### Identifying crystals of space group I-42m with a target elastic constant C12

Using the unnamed code at the PBEsol level, we calculate the elastic constant C12 of 8 crystals of space group I-42m one at a time until a value of 48 GPa, within 1 GPa, is found. The table below gives the volume per atom of each candidate, taken from previous calculations.

```
candidate   volume per atom (Å³)
Mg2AlAgS4                 21.613
Mg2AlAgTe4                31.588
KLi2AsO4                  12.353
Zn2AlAgSe4                23.200
Mg2AlAgSe4                25.091
MgCu2SiSe4                21.564
NaMg2AlTe4                33.506
Cu2HgSiTe4                27.298
```

In the case of crystals of space group I-42m, earlier work shows that a larger volume per atom is largely associated with a lower elastic constant C12, and the search is steered accordingly.

The initial calculation, for Cu2HgSiTe4, returns an elastic constant C12 of 46 GPa.

Since the result lies below the target, the next candidate should have a smaller volume per atom. The choice is Zn2AlAgSe4 (23.200 Å³), giving 53 GPa.

From a linear estimate through the last two points, the target should lie at a volume per atom of approximately 26.127 Å³. We therefore calculate Mg2AlAgSe4 (25.091 Å³), the nearest remaining candidate, obtaining 48 GPa.

The target is reproduced within the tolerance, and this crystal is accordingly selected.